To find which of 14 crystals that contain selenium has an effective hole mass of 0.25 mₑ within 0.02 mₑ, I calculated the candidates one by one using SIESTA at the PBEsol+D3(BJ) level. The table below lists the band gap of each candidate, taken from earlier calculations.

```
candidate   structure  band gap (eV)
Zn4Te3Se        P-43m          1.246
Cd4Te2SeS          Cm          0.584
MgHgSe2         P-4m2          0.825
Mg5SeS4         I-4m2          3.014
In4Se3S          P3m1          0.450
Al2SeS            R3m          1.059
In4TeSe2S          Pm          0.362
Zn6Cd2SeS7         Cm          1.689
MgBeSe2        P6_3mc          2.808
Cd4HgSe5        I-4m2          0.339
Mg2Hg2Se3S       Fmm2          0.909
Mg2SeS           R-3m          2.001
ZnCd4Se5        I-4m2          0.770
Cd4TeSeS2          Cm          0.564
```

Among crystals that contain selenium, a larger band gap has mostly gone with a larger effective hole mass in earlier results. This guided the choice of candidates. I began with In4TeSe2S, which gave 0.14 mₑ. To bring the value up, I chose ZnCd4Se5, whose band gap is larger at 0.770 eV. Its result was 0.18 mₑ. From the last two results, a linear estimate pointed to a band gap of about 1.484 eV. Among the remaining candidates, Zn6Cd2SeS7 was closest, with 1.689 eV, and its result was 0.47 mₑ. I estimated the required band gap at about 0.992 eV with a straight line through the last two points. Al2SeS, at 1.059 eV, was the closest match left and gave 0.44 mₑ. To bring the value down, I chose MgHgSe2, whose band gap is smaller at 0.825 eV. Its result was 0.22 mₑ. A straight line through the last two results put the target at a band gap of about 0.857 eV. Of the remaining candidates, Mg2Hg2Se3S came nearest (0.909 eV) and gave 0.25 mₑ. That places the crystal within the tolerance, and the search among the candidates ended there.